### Screening point defects in crystals that contain palladium for a target change in volume per atom

To find a change in volume per atom of 1.044 % within 0.100 % among 10 point defects in crystals that contain palladium, we calculated the candidates one at a time with LDA in GPAW.

Earlier calculations have already provided the distance to the site's neighbours for all candidates. They are:

```
candidate   crystal structure                                           defect  mean distance to neighbours (Å)
PdTeSe                   P3m1                       Cl-doped, cell of 27 atoms                           2.5905
PdPtSi2                Pmc2_1  25% As, +2.4% biaxial strain in the (010) plane                           2.6735
SrPd2Ge2               I4/mmm                                           25% As                           2.5310
Ti3PdSi4                   Pm                                           25% Bi                           2.8742
PdSe2                    Pa-3                                           25% Cu                           2.5101
LaPd2Si2               I4/mmm  25% Al, +1.5% biaxial strain in the (001) plane                           2.5297
AgAuPd4Sn4                 Pm                                         12.5% Sb                           2.8690
Ni2Pd4Ge3                Amm2                                           25% Li                           2.5201
LiAl2Pd               Heusler                       Ag-doped, cell of 32 atoms                           2.6415
CoNiPd2Ge4                 Pm                                           25% Ga                           2.5556
```

The choice is guided by earlier results for point defects in crystals that contain palladium, where the change in volume per atom is mostly larger when the distance to the site's neighbours is larger. We start with Ni2Pd4Ge3 with 25% Li, which gives -3.115 %. Too low. We move to a larger distance to the site's neighbours and try Ag-doped LiAl2Pd (2.6415 Å), which gives 1.080 %. This crystal is the one we were after, and the search ends.